A search was made for the biaxial strain in the (0001) plane that brought the mean nearest-neighbour distance of Ta2VWN4 (P3m1) to 2.149 Å, within 0.002 Å, using calculations with r2SCAN in VASP. Runs were possible only at the following settings: -3.6, -2.4, -1.2 and 0 %.

At 0 %, the initial calculation yielded 2.160 Å. The current value was too high, and because stretching a crystal usually moves its atoms apart, the search turned to the side this implied. At -1.2 % the result was 2.149 Å. As this was within the tolerance, the search stopped at that point.